**A target shear modulus among crystals of space group P-3m1**

This section searches 12 crystals of space group P-3m1 for one with a shear modulus of 80.1 GPa, to within 4.0 GPa. Candidates are calculated one at a time with SevenNet-0 in SevenNet. Earlier calculations give the volume per atom for each candidate, as shown in the following table.

| candidate | volume per atom (Å³) |
|---|---|
| Fe8CoNi3 | 10.39 |
| Sc2GaN3 | 10.83 |
| CuIr | 13.49 |
| Na2GaCoO4 | 10.62 |
| Y2S3 | 23.50 |
| KIn2AgSe2 | 27.32 |
| Sn3TeSe2 | 29.36 |
| Pb3SeS2 | 28.08 |
| ZrTiVN3 | 10.25 |
| Sc9In2SnB3 | 20.62 |
| ZrMoN2 | 10.97 |
| TaNb2C3 | 11.38 |

Earlier results suggest a useful rule for crystals of space group P-3m1: where the volume per atom is larger, the shear modulus is mostly lower. The search followed this rule in choosing candidates.

The first candidate is Fe8CoNi3, and its shear modulus comes out as 67.7 GPa. This is too low, so a crystal with a smaller volume per atom is tried next: ZrTiVN3, whose volume per atom is 10.25 Å³. It gives 79.0 GPa. This crystal is therefore the one that was sought, found after two runs.